# Search over strain along [100] under uniaxial stress for a target uniaxial stress of In6SbP5 (Cm)

Task: find the strain along [100] under uniaxial stress at which In6SbP5 (Cm) has a uniaxial stress of -0.231 GPa ± 0.040 GPa, using GFN1-xTB in tblite 0.8.0. Calculations are limited to the settings -1, -0.5, +0.5 and +1 %.

We start at -1 % and obtain -0.430 GPa. So far the result is too low, and more stretching needs more tensile stress. The search therefore moves to -0.5 % and obtains -0.215 GPa. The result is close enough to -0.231 GPa, and the search ends here. Between the runs, interpolation gives about -0.537 % for a value of exactly -0.231 GPa.